This entry searches 12 crystals of space group I4_1/a that contain oxygen for an elastic constant C33 of 83 GPa, allowing a deviation of 10 GPa. Each candidate is calculated separately with PBEsol in Quantum ESPRESSO 7.5.

Previous calculations have established the formation energy of all candidates. The values are collected in the table that follows.

```
candidate  formation energy (eV/atom)
ZrGeO4                        −2.6682
NaIO4                         −0.7321
CaMoO4                        −2.6147
CaSeO4                        −1.7455
MoPbO4                        −1.8693
ZrHfO4                        −3.5742
BaWO4                         −2.6772
HfGeO4                        −2.7271
ZrSiO4                        −3.1968
BaMoO4                        −2.6082
InAsO4                        −1.4230
SrWO4                         −2.7029
```

The choice follows a trend seen in earlier results for crystals of space group I4_1/a that contain oxygen, in which a higher formation energy mostly goes with a lower elastic constant C33.

1. The first calculation concerns SrWO4, and the result is 106 GPa.
2. The value lies above the target. The search therefore turns to BaMoO4, whose formation energy of −2.6082 eV/atom is higher, and obtains 85 GPa.

The search thus ends with this crystal, whose value matches the target of 83 GPa within the tolerance.